A screen of films with (11-20) faces that contain nitrogen for a chosen electron affinity

The question was which of 14 films with (11-20) faces that contain nitrogen had an electron affinity of 2.69 eV, within 0.08 eV. We calculated the electron affinity one candidate at a time, with PBEsol in VASP. Each candidate had a band gap from previous calculations. These values are listed below.

| candidate | crystal structure | film | band gap (eV) |
|---|---|---|---|
| In2PN(11-20) | P3m1 | 9.5 Å | 0.319 |
| Ga4SbAsN2(11-20) | – | 7 Å, Sb at the surface | 0.544 |
| AlB3N4(11-20) | P3m1 | 6.7 Å | 2.270 |
| AlGaPN(11-20) | P3m1 | 6.9 Å | 1.505 |
| MgGeN2(11-20) | P3m1 | 16.0 Å | 0.572 |
| ZnPbPN(11-20) | P3m1 | 3.8 Å | 0.530 |
| GaInSbN(11-20) | R3m | 3.9 Å | 1.456 |
| ScAlGaN3(11-20) | P3m1 | 6.4 Å | 1.951 |
| YScIn2N4(11-20) | – | 7 Å, Y at the surface | 1.182 |
| AlBAsN(11-20) | R3m | 8.1 Å | 0.597 |
| Al2GaN3(11-20) | P3m1 | 4.7 Å | 1.474 |
| GaIn2AsN2(11-20) | P3m1 | 5.4 Å | 0.172 |
| GaIn3N4(11-20) | R3m | 5.2 Å | 0.514 |
| GaAgBrN(11-20) | R3m | 10.0 Å | 0.690 |

We relied on a trend seen in films with (11-20) faces that contain nitrogen. Where the band gap was larger, the electron affinity was mostly smaller. The next candidate was picked on that basis.

1. In2PN(11-20) was calculated first. The electron affinity was 4.74 eV.
2. Above the target. A crystal with a larger band gap was needed. We took ScAlGaN3(11-20) (1.951 eV), which gave 2.74 eV.

That was within the tolerance, so this crystal was the one sought. No more crystals were tried.